Searching over pressure for a target shear modulus in CsCl (CsCl type)

Using PET-OMAD-S in UPET, I searched for the pressure that brings the shear modulus of CsCl (CsCl type) to 22.7 GPa, within 0.6 GPa. The available settings are 0, 1.5, 3, 4.5 and 6 GPa. No runs are possible between or beyond these values.

The search began at 0 GPa, with a result of 10.5 GPa. My first run used a setting at one end of the available range, and its value was already too low. That left only the settings on one side, so I ran 3 GPa next, which gave 17.5 GPa. The last step went the right way but not far enough, so I went on to 4.5 GPa. It gave 20.4 GPa. A linear estimate from the last two runs points to about 5.7 GPa. I used 6 GPa, the closest available setting, and it gave 23.0 GPa. Since this lies within the tolerance, no further runs were needed. The search took four runs in total.